This search looks for the biaxial strain in its plane that gives TaSeS (single layer) a film height of 3.19 Å, allowing 0.01 Å. All runs are done in VASP 6.6.1 with PBE. Runs are possible only at the following settings: 0, +1, +2 and +4 %.

A first calculation at +1 % gives 3.21 Å. Too high. A second run at 0 % is needed to see which way the value moves. It gives 3.24 Å. A straight line through the two latest results gives about +1.7 %. The nearest setting that can be used is +2 %. It gives 3.19 Å. With this result inside the tolerance of the target, the search is complete.